**Screening crystals that contain oxygen for a chosen band gap**

The search covers 10 crystals that contain oxygen, with a band gap of 4.981 eV, within 0.100 eV, as the aim. One candidate at a time is calculated with HSE06@PBE in GPAW 26.7.0. The crystal structures had been relaxed beforehand with PBE+D3(BJ). The mean atomic mass of each candidate is already known and is listed below.

| candidate | structure | mean atomic mass (u) |
|---|---|---|
| MgZnH4O4 | C2/m | 16 |
| RbKBr2O8 | R3m | 34 |
| Sn3PbO4 | I4mm | 78 |
| HgSiO3 | C2/m | 55 |
| BiIO | P4/nmm | 117 |
| WMoO4 | Cm | 57 |
| AlBiO3 | R3m | 57 |
| Al2BiPO8 | P222 | 35 |
| CdSiO3 | C2/m | 38 |
| CdSnO2 | Cm | 66 |

Since earlier results for crystals that contain oxygen mostly pair a higher mean atomic mass with a smaller band gap, the search is steered accordingly.

The search starts with WMoO4, which gives 1.589 eV.

This result is too low, so a crystal with a lower mean atomic mass is taken next: MgZnH4O4, with a mean atomic mass of 16 u. It gives 4.985 eV.

This is the crystal in question, and no further candidates need be examined.